# Looking through crystals of four elements for a target Debye temperature

Using PBE in VASP 6.6.1, we search 9 crystals of four elements for one with a Debye temperature of 195.09 K, allowing a deviation of 20.00 K. Candidates are calculated one at a time.

The following table shows the known mean atomic mass of each candidate.

<table>
<tr><th>candidate</th><th>structure</th><th>mean atomic mass (u)</th></tr>
<tr><td>Al2Ga2Sb3As</td><td>Pm</td><td>79.20</td></tr>
<tr><td>RbAlGeO4</td><td>P6_3</td><td>35.58</td></tr>
<tr><td>NaLaBiI</td><td>P4/mmm</td><td>124.44</td></tr>
<tr><td>Mg2SiGeO6</td><td>R3</td><td>24.53</td></tr>
<tr><td>Cs2AgAsCl6</td><td>Fm-3m</td><td>66.13</td></tr>
<tr><td>LaYGa2O6</td><td>P-3m1</td><td>46.33</td></tr>
<tr><td>LaSc2AlN4</td><td>P2/m</td><td>38.98</td></tr>
<tr><td>Cs2GaTlF6</td><td>Fm-3m</td><td>65.39</td></tr>
<tr><td>Cd3TeSeS</td><td>Cm</td><td>95.98</td></tr>
</table>

Earlier results for crystals of four elements show that those with a higher mean atomic mass mostly have a lower Debye temperature. We use this to guide the choice of the next candidate.

1. We begin with LaSc2AlN4. Its Debye temperature comes out as 591.48 K.
2. The value lies above the target. We therefore choose a crystal with a higher mean atomic mass, namely Cd3TeSeS (95.98 u), which gives 181.35 K.

This crystal is the one we were looking for, so the search ends after two runs.